For CoNi3Si8 (R-3m), the biaxial strain in the (0001) plane is varied until the mean nearest-neighbour distance is within 0.0005 Å of 2.3279 Å. The runs use PBE in VASP. Results can be obtained for -0.5, 0, +0.5 and +1 %, and for no setting in between or beyond.

The first run, at 0 %, gives 2.3216 Å. The value so far is too low. Since stretching a crystal usually moves its atoms apart, the next setting is +0.5 %, which gives 2.3248 Å. From a straight line through the two latest points, the target lies at about +0.98 %. At +1 %, the nearest setting, the result is 2.3279 Å. The result lies close enough to the target of 2.3279 Å, so no further run is needed.